The biaxial strain in the (001) plane required for a chosen electron–phonon coupling constant in In (I4/mmm)

At which biaxial strain in the (001) plane does the electron–phonon coupling constant of In (I4/mmm) come to 0.954, to within 0.005? We answer this question with PBEsol calculations in the unnamed code. Runs may be carried out at 0, +0.5, +1 and +1.5 %, and at no other settings.

The first run, at 0 %, gives 0.926. The first run was placed at one end of the range of settings, and its result came out too low. Only settings on one side are left to try, so the search moves to +1 %, which gives 0.991. A straight line through the last two runs reaches the target at about +0.43 %. The nearest available setting is +0.5 %, which gives 0.954. The result is within the tolerance, so the target of 0.954 is met and no further runs are needed.